Matching a desired bulk modulus within a set of crystals of space group Pm-3

The question here is which of 9 crystals of space group Pm-3 has a bulk modulus of 205.96 GPa, within 1.00 GPa. The bulk modulus is calculated one candidate at a time with PBEsol in VASP 6.6.1. The following table lists the volume per atom of each candidate, taken from earlier calculations.

| candidate | volume per atom (Å³) |
|---|---|
| Nb6IrSn | 17.3 |
| AlPtMo6 | 15.1 |
| Cr6CdGe | 12.4 |
| Nb6AlAs | 16.7 |
| Ta6SiGe | 16.5 |
| Nb6AlIr | 16.8 |
| V6PdPt | 13.4 |
| Nb6CoRh | 16.2 |
| V6CoRh | 12.6 |

For crystals of space group Pm-3, previous results indicate that the bulk modulus is mostly lower where the volume per atom is larger. This trend is used to choose candidates.

Starting with Nb6CoRh, we obtain a bulk modulus of 213.76 GPa. Since the value is too high, the next candidate is Nb6AlIr, with a larger volume per atom of 16.8 Å³. Its result is 205.51 GPa. Since this is within the tolerance of the target, no further crystals need to be examined.